Searching gallium vacancies for a given defect formation energy

Which of these 11 gallium vacancies reaches a defect formation energy of 3.705 eV, to within 0.300 eV? Candidates were calculated one by one, PBE in the unnamed code. The outward shift of the neighbours of each candidate is known from earlier calculations:

| candidate | crystal structure | defect | mean outward shift of neighbours (Å) |
|---|---|---|---|
| GaAlAs2 | P-4m2 | Ga vacancy, cell of 31 atoms | -0.135 |
| Al2Ga4InSb7 | Cm | Ga vacancy (site 4 of 4), cell of 27 atoms | -0.321 |
| CaGa4O7 | C2/c | Ga vacancy (site 2 of 2), cell of 23 atoms | 0.202 |
| AlGa2As3 | I-4m2 | Ga vacancy, cell of 53 atoms | -0.154 |
| Ga3InAs4 | Amm2 | Ga vacancy (site 2 of 2), cell of 31 atoms | -0.183 |
| Ga6AsP5 | Cm | Ga vacancy (site 6 of 6), cell of 35 atoms | 0.011 |
| Sc2GaN3 | P3m1 | Ga vacancy (site 1 of 2), cell of 35 atoms | 0.487 |
| Ga3As2P | I-4m2 | Ga vacancy (next to 2 As and 2 P), cell of 29 atoms | -0.198 |
| GaBO3 | R-3c | Ga vacancy, cell of 39 atoms | 0.141 |
| Al2GaInO6 | R3 | Ga vacancy, cell of 39 atoms | 0.182 |
| Ga2InAu2 | P6_3/mmc | Ga vacancy, cell of 29 atoms | 0.046 |

In gallium vacancies, the outward shift of the neighbours and defect formation energy have mostly moved together in earlier results: a larger outward shift of the neighbours, a higher defect formation energy. That is used to pick the next candidate. The first run, for the Ga vacancy in GaBO3, gives 9.544 eV. Above target, so the next candidate has a smaller outward shift of the neighbours: the Ga vacancy in Ga3As2P at -0.198 Å. It gives 3.639 eV. That is close enough to 3.705 eV to be within the tolerance, so this crystal is the one sought.